Which of 11 point defects in crystals that contain beryllium has a maximum gap near the Fermi level of 5.2 eV, within 0.1 eV? To find out, we calculate the maximum gap near the Fermi level with PBEsol in VASP 6.6.1, one candidate at a time.

We begin with what earlier calculations tell us: the distance to the site's neighbours of every candidate, shown in the table below.

| candidate | crystal structure | defect | mean distance to neighbours (Å) |
|---|---|---|---|
| ZnBeSi2As4 | I-4 | Hg-doped, cell of 32 atoms | 2.5547 |
| Be2SiGeP4 | I-4 | S-doped, cell of 32 atoms | 2.2646 |
| BeSiN2 | I-42d | O-doped, cell of 32 atoms | 1.8530 |
| ZnBe3Te4 | R3m | Al-doped, cell of 32 atoms | 2.6340 |
| BeSe | zinc blende | Te-doped, cell of 54 atoms | 2.3606 |
| BeCd3SeS3 | R3m | Cl-doped, cell of 32 atoms | 2.1957 |
| BeTe | zinc blende | As-doped, cell of 54 atoms | 2.7513 |
| BeCdGe2P4 | I-4 | Sn-doped, cell of 40 atoms | 2.5153 |
| Zn2BeHgTe4 | Pmm2 | Br-doped, cell of 32 atoms | 2.7410 |
| KBe2BO3F2 | R32 | Zn-doped, cell of 36 atoms | 1.8296 |
| BeCd2HgSe4 | Pmm2 | As-doped, cell of 32 atoms | 2.4310 |

Our choice was guided by earlier results for point defects in crystals that contain beryllium, which show that those with a larger distance to the site's neighbours mostly have a smaller maximum gap near the Fermi level.

The first candidate is S-doped Be2SiGeP4, and its maximum gap near the Fermi level comes out as 0.6 eV. Since we are below the target, we look for a smaller distance to the site's neighbours. For Zn-doped KBe2BO3F2 it is 1.8296 Å, and the result is 5.2 eV. So this is the crystal that was sought, and the search ends at this point.